### Finding the pressure that gives Hf (hcp) the lattice parameter a we want

Our goal here is a lattice parameter a of 3.1643 Å for Hf (hcp), within 0.0020 Å. We vary the pressure and calculate each setting with PBE in GPAW 26.7.0. The runs are limited to 0, 1.5, 3 and 4.5 GPa, and nothing in between.

Our first try is at 0 GPa, and it comes out at 3.2082 Å. Right now we are too high. Here the physics helps: pressure usually shortens the lattice parameters. That points us to 3 GPa, which gives 3.1793 Å. Fitting a straight line to the last two results, we land at roughly 4.6 GPa. The closest setting is 4.5 GPa, and there we get 3.1656 Å. That falls inside the tolerance around the target, and we are done after three runs.